**Finding a crystal with a given volume per atom among crystals of space group F-43m**

Among 11 crystals of space group F-43m, we looked for a volume per atom of 23.84 Å³, within 0.50 Å³. The volume per atom was computed with SevenNet-0 in SevenNet for one candidate at a time. For each candidate, the table gives the known mean atomic mass.

```
candidate,mean atomic mass (u)
Cd2SeS,83.96
BaSrDyNbO6,57.64
MgBe4Cu,20.65
AlCu2Ag,65.49
VMnGaNi,58.57
NbCo4W,85.41
BaCdCuPd,104.93
MgFePbH6,32.60
BaSrFeBiO6,58.58
TiCu2Au,92.98
TiCu2Ag,70.71
```

Earlier results for crystals of space group F-43m show that those with a higher mean atomic mass mostly have a larger volume per atom. We used this to guide the choice.

We began with MgBe4Cu, which gives 10.11 Å³. To raise the result, we chose NbCo4W, whose mean atomic mass is higher (85.41 u). This gives 12.47 Å³. The result falls short of the target. BaCdCuPd, with its higher mean atomic mass of 104.93 u, gives 23.64 Å³. The result lies within the tolerance. This crystal is the one sought for a target of 23.84 Å³, found after three runs.